A lattice parameter c of 4.46 Å, within 0.06 Å, is the target of this search among 10 crystals of the WC type. For each candidate, the lattice parameter c is obtained from a separate CHGNet 0.3.0 calculation in the chgnet package. Known values of the mean atomic mass for the candidates are collected in the table below.

```
candidate  mean atomic mass (u)
VN                        32.47
MoC                       53.98
PtIr                     193.65
IrRu                     146.64
NbAs                      83.91
NbC                       52.46
NbN                       53.46
CoCu                      61.24
NbP                       61.94
ZnIn                      90.10
```

In earlier results for crystals of the WC type, the lattice parameter c is mostly larger when the mean atomic mass is higher. The selection of candidates is based on this.

1. The first candidate is NbN, for which a lattice parameter c of 2.89 Å is obtained.
2. The last result falls short of the target. A candidate with a higher mean atomic mass is therefore calculated: IrRu (146.64 u), which yields 4.34 Å.
3. A higher mean atomic mass is sought in the next candidate because the last result lies below the target. This leads to PtIr, with 193.65 u, which gives 4.47 Å.

With this result inside the tolerance, the crystal is identified as the one sought, after three runs.